Among 12 films that contain sulfur we look for a crystal whose surface energy is 0.823 J/m² to within 0.040 J/m². Each candidate is calculated separately with PBE, using Quantum ESPRESSO. For each candidate, the table lists the mean nearest-neighbour distance obtained in earlier calculations.

| candidate | crystal structure | film | mean nearest-neighbour distance (Å) |
|---|---|---|---|
| MnS(001) | rock salt | 15.3 Å | 2.525 |
| Cr3S4(001) | C2/m | 16.2 Å | 2.319 |
| Nb4CS2N(11-20) | P-3m1 | 5.0 Å | 2.218 |
| Cd4Se3S(010) | Cm | 6.5 Å | 2.584 |
| LaBiS3(11-20) | P3m1 | 9.2 Å | 2.662 |
| Co2SbAsS2(001) | P2_1 | 11.5 Å | 2.283 |
| Pb5SeS4(100) | C2/m | 6.2 Å | 2.744 |
| Li3PSe2S2(110) | Fmm2 | 5.8 Å | 2.236 |
| SnS(010) | Pnma | 4.0 Å | 2.567 |
| Cd5Te4S(11-20) | R3m | 9.2 Å | 2.731 |
| SnPb2S3(010) | P2_1/m | 6.3 Å | 2.625 |
| BaS2(100) | Cmmm | 10.8 Å | 2.474 |

For films that contain sulfur, earlier results suggest that a larger mean nearest-neighbour distance usually comes with a lower surface energy, so the choice follows that trend. The calculation for Cd5Te4S(11-20), the first candidate, gives a surface energy of 0.172 J/m². The value is too low. Moving to a smaller mean nearest-neighbour distance, we calculate BaS2(100), whose mean nearest-neighbour distance is 2.474 Å, and obtain 0.858 J/m². The search ends here after two runs: this crystal meets the target.